# Searching crystals that contain caesium for a target mean nearest-neighbour distance

The task is to find, among 13 crystals that contain caesium, a crystal with a mean nearest-neighbour distance of 2.16 Å, within 0.04 Å. Each candidate is calculated in turn with SevenNet-0 in SevenNet 0.13.0.

The table below gives the known mean atomic mass of each candidate.

| candidate | mean atomic mass (u) |
|---|---|
| Cs3ZnBr5 (I4/mcm) | 95.96 |
| CsAuO (Cmcm) | 115.29 |
| CsK3P2O6F2 (Pmn2_1) | 31.87 |
| CsKPbH6O6 (R3) | 32.08 |
| Cs2YAuCl6 (Fm-3m) | 76.44 |
| CsFeS2 (Immm) | 63.22 |
| Cs3CoBr5 (I4/mcm) | 95.24 |
| Cs2TeBrF6 (Fm-3m) | 58.73 |
| Cs3CeF6 (Fm-3m) | 65.28 |
| CsLiNb2O6 (R32) | 42.17 |
| CsPbBr3 (Pnma) | 115.96 |
| CsTaSe3 (P6_3mc) | 110.15 |
| CsRbSnBr4Cl2 (I-4m2) | 80.84 |

Earlier results for crystals that contain caesium show that those with a higher mean atomic mass mostly have a larger mean nearest-neighbour distance. We use this to guide the choice. The first candidate is Cs3ZnBr5, with a mean nearest-neighbour distance of 3.01 Å. Too high. We move to CsLiNb2O6, whose mean atomic mass is lower at 42.17 u, and get 2.18 Å. That meets the target of 2.16 Å, and this crystal is the one we were after.